Cs2PdI6 (I4/mmm): thickness of a film with (100) faces needed for a chosen band gap

Goal: find the thickness of a film with (100) faces at which the band gap of Cs2PdI6 (I4/mmm) reaches 0.55 eV, within 0.01 eV. Calculations with PBEsol in CP2K 2026.2 answer this. Geometries come from an earlier relaxation with r2SCAN. Runs are possible only at 4.6, 9.2, 13.8 and 18.5 Å.

First run at 9.2 Å gives 0.86 eV. Too high. With one point the direction is unknown, so the next run is at 13.8 Å, giving 0.55 eV. The search ends with this run, as the result lies within the tolerance.